### Finding a crystal with a given mean nearest-neighbour distance among crystals of space group I-4

The target is a mean nearest-neighbour distance of 2.3238 Å, with a tolerance of 0.0300 Å. There are 9 crystals of space group I-4 to choose from. We calculate them one at a time, with PET-OMAD-S in UPET.

Each candidate has a known mean atomic mass. The following table lists them.

```
candidate,mean atomic mass (u)
LiIn2AgS4,59
AlAsO4,28
VBi2PO8,52
ScAlCuAgS4,46
SrMo2PbO8,51
GaCu2BSe4,65
InCdSbS4,68
ZnIn2Se4,87
Ga2HgS4,67
```

The mean atomic mass is a good guide here. For crystals of space group I-4, earlier results show that a higher mean atomic mass mostly means a larger mean nearest-neighbour distance. We choose candidates with this in mind.

Let us begin with SrMo2PbO8. Its mean nearest-neighbour distance is 1.9122 Å. The target is higher than this. We move to a crystal with a higher mean atomic mass. That is InCdSbS4, at 68 u. The result is 2.5107 Å. A linear estimate from the last two results places the target near a mean atomic mass of 63 u. The closest remaining candidate is GaCu2BSe4, at 65 u, giving 2.1987 Å. The value lies below the target. The next candidate should have a higher mean atomic mass. Ga2HgS4 has 67 u, and it gives 2.3226 Å. This crystal fits. The search is over.